The task is to pick, from 10 crystals of four elements, a crystal whose density of states near the Fermi level is 0.382 states/eV per atom, give or take 0.020 states/eV per atom. Each candidate is calculated in turn with TPSS, using VASP. Before these calculations, the crystal structures had been relaxed with r2SCAN+rVV10.

Before we start, it helps to look at the known mean atomic mass of each candidate, listed below.

```
candidate,structure,mean atomic mass (u)
Si4Ge2SnC3,R3m,41
PtMoTe2Se2,Pm,117
HfSi4Ge2C3,R3m,47
Re2Te2SeS,P3m1,123
Cr2TeI2O,Pmm2,84
Si4Ge2PbC3,R3m,50
CdCuPb2O4,P4mm,82
AlAgSb2Se5,P3m1,86
AlAgSb2Te5,P3m1,113
Sn2Te2SeS,P3m1,101
```

Among crystals of four elements, a higher mean atomic mass mostly goes together with a higher density of states near the Fermi level, as earlier results show. This gives us a useful hint for choosing the next candidate.

We begin the search with PtMoTe2Se2. The result is 0.653 states/eV per atom.

The result is above the target. Moving to a lower mean atomic mass leads to Cr2TeI2O, whose mean atomic mass is 84 u. The calculation gives 0.482 states/eV per atom.

Since the value exceeds the target, the next candidate should have a lower mean atomic mass. The calculation for Si4Ge2PbC3, whose mean atomic mass is 50 u, gives 0.166 states/eV per atom.

A linear estimate from the last two results suggests a mean atomic mass of about 73 u. Among the crystals still left, CdCuPb2O4 is nearest, at 82 u. Its result is 0.242 states/eV per atom.

Here the search stops without a result. If we follow the rule that guided it and look at the values gathered so far, the mean atomic mass we are after should be between 82 u and 84 u. No untried candidate sits inside those bounds. Of all the crystals we computed in four runs, Cr2TeI2O came closest, with a value of 0.482 states/eV per atom.